Which of these 11 crystals of three elements reaches an effective hole mass of 0.85 mₑ, within 0.05 mₑ? Candidates are calculated singly with PBE+D3 in Quantum ESPRESSO 7.5. A separate method, PBEsol, was used to relax the structures first. Below, minimum direct gap for each candidate, taken from earlier calculations.

```
candidate  structure  minimum direct gap (eV)
KNa2Cl3         Immm                      5.0
Li5AsO         F-43m                      0.5
AlBP2            R3m                      1.5
RbInH4         I-4m2                      3.4
AlAgCl4        P-42c                      3.7
GaAlP2           R3m                      1.9
Al2AsP           R3m                      2.2
Cd5SeS4          R3m                      0.7
LaTeF         P4/nmm                      0.5
Li5SbO         F-43m                      0.8
Cd6Te5Se          Cm                      0.6
```

Earlier results for crystals of three elements show minimum direct gap and effective hole mass mostly rising together: a larger minimum direct gap, a larger effective hole mass. The next candidate is chosen accordingly.

Candidate 1 is Cd5SeS4, which gives 0.32 mₑ. Since the value is too low, Al2AsP follows, its minimum direct gap being larger at 2.2 eV. It yields 0.28 mₑ. With Al2AsP, the result departs from the target despite the rule of thumb. Minimum direct gap is therefore not everything, and we proceed. Since the value is too low, AlAgCl4 follows, its minimum direct gap being larger at 3.7 eV. It yields 1.65 mₑ. To bring the value down, we choose a smaller minimum direct gap. RbInH4 has 3.4 eV and gives 0.88 mₑ. The search ends here: this crystal is the one sought, after four runs.